How we picked a crystal by its density of states near the Fermi level from crystals of space group I4mm

We had 13 crystals of space group I4mm and wanted one with a density of states near the Fermi level of 0.361 states/eV per atom, give or take 0.020 states/eV per atom. Each candidate took its own WC calculation in GPAW 26.7.0, one after the other. All the crystal structures had been relaxed beforehand with PBEsol, and those were the structures the calculations used. The mean atomic mass of every candidate was already known and was listed as follows.

```
candidate   mean atomic mass (u)
CoNiRu                      72.9
MoSiGe                      65.6
PtMoSi                     106.4
ZrHfCrN3                    60.6
ZrTaCu                     111.9
MoSiC                       45.3
HfTiCrN3                    53.4
KLaIrO4                     62.0
Al4CoNiPt2                  77.0
ZrHfCu                     111.1
ZrTiCu                      67.5
Al4CoNiRh2                  53.9
GaCuRu                      78.1
```

Earlier work on crystals of space group I4mm had shown that a higher mean atomic mass mostly meant a higher density of states near the Fermi level, so we chose accordingly. The first candidate was ZrTiCu, and its density of states near the Fermi level came out as 0.603 states/eV per atom. The value was too high. Next came HfTiCrN3, a crystal with a lower mean atomic mass (53.4 u), and it gave 0.353 states/eV per atom. So this was the crystal we had been looking for.